## Matching a required bulk modulus among crystals of two elements

Among 16 crystals of two elements, one with a bulk modulus of 211.44 GPa to within 7.00 GPa is sought. Each candidate in turn is calculated with optB88-vdW in CP2K 2026.2.

The table below lists the volume per atom of each candidate, taken from calculations made earlier.

| candidate | structure | volume per atom (Å³) |
|---|---|---|
| GaN | wurtzite | 11.9 |
| Zr2Pd | I4/mmm | 20.3 |
| AlN | zinc blende | 10.6 |
| HfO2 | rutile | 12.5 |
| NbC | rock salt | 11.4 |
| HfB | rock salt | 14.1 |
| GeS | rock salt | 20.9 |
| LaH2 | fluorite | 15.0 |
| ScPt | CsCl type | 17.9 |
| LaAg | CsCl type | 28.3 |
| NiSi2 | fluorite | 13.6 |
| AlRu | CsCl type | 13.6 |
| TaP | I4_1md | 16.0 |
| Ta3Nb | Fm-3m | 18.1 |
| ZrSe2 | CdI2 type | 26.1 |
| Hf2Pd | I4/mmm | 19.5 |

The choice of candidates rests on earlier results for crystals of two elements: in these, a larger volume per atom usually comes with a lower bulk modulus.

1. The first candidate is Zr2Pd, whose bulk modulus comes out as 127.96 GPa.
2. The value falls short of the target, so the search moves to a smaller volume per atom, taking HfB (14.1 Å³). Its result is 172.13 GPa.
3. This is too low, so a crystal with a smaller volume per atom comes next: NbC, with a volume per atom of 11.4 Å³. It gives 297.56 GPa.
4. This is too high, so a crystal with a larger volume per atom comes next: NiSi2, with a volume per atom of 13.6 Å³. It gives 132.30 GPa.
5. By a linear estimate, a volume per atom of about 12.5 Å³ should meet the target. Among the remaining crystals, HfO2 lies nearest with 12.5 Å³. Its result is 216.10 GPa.

The value of 216.10 GPa for HfO2 meets the target, and the search ends after five runs.